It was to be determined which of 10 crystals that contain calcium has a formation energy of −2.451 eV/atom within 0.100 eV/atom. Candidates were calculated one after the other using VASP 6.6.1 at the PBE level. The volume per atom of each candidate is known from earlier calculations and is listed below.

| candidate | structure | volume per atom (Å³) |
|---|---|---|
| CaCO3 | Pnma | 12.9 |
| BaCaNb2O6 | Amm2 | 13.5 |
| CsCaCl3 | P6_3/mmc | 34.9 |
| CaMg3F8 | Pm-3m | 11.3 |
| Ca2Zn2SeS3 | P3m1 | 26.3 |
| Ca4Fe2NiC5 | C2/m | 16.0 |
| KCaNbWO6 | F-43m | 12.8 |
| SrCaAl7Ge | P4mm | 21.7 |
| CaHfO2F2 | R3m | 12.5 |
| CaZn3Ni2 | P6/mmm | 15.9 |

Among crystals that contain calcium, a larger volume per atom has mostly been found together with a higher formation energy in earlier results. The choice of the next candidate is guided by this.

The search was started with CaHfO2F2. Its formation energy was found to be −3.580 eV/atom. The value falls short of the target. Accordingly, SrCaAl7Ge, whose volume per atom is larger at 21.7 Å³, was calculated next and yielded −0.232 eV/atom. Drawing a straight line through the previous two results pointed to a volume per atom of about 15.6 Å³. Among those left, CaZn3Ni2 (15.9 Å³) was closest. Its result was −0.313 eV/atom. Since the last result was too high, a candidate with a smaller volume per atom was taken. For KCaNbWO6 (12.8 Å³), −2.472 eV/atom was obtained. This crystal meets the tolerance and is recorded as the result of the search, which required four runs.